The question here is the strain along [1-100] under uniaxial stress at which the density of AlGa2P3 (P3m1) comes to 3.54 g/cm³, within 0.01 g/cm³. It is answered by calculations with PBEsol in ABINIT. Calculations can be done at -2.4, -1.2, 0, +1.2 and +2.4 % and at no other setting.

The first run, at -2.4 %, gives 3.58 g/cm³. It is known that stretching a crystal usually lowers its density. With the current value too high, the search continues at 0 %, which yields 3.54 g/cm³. This is within the tolerance, and the search ends.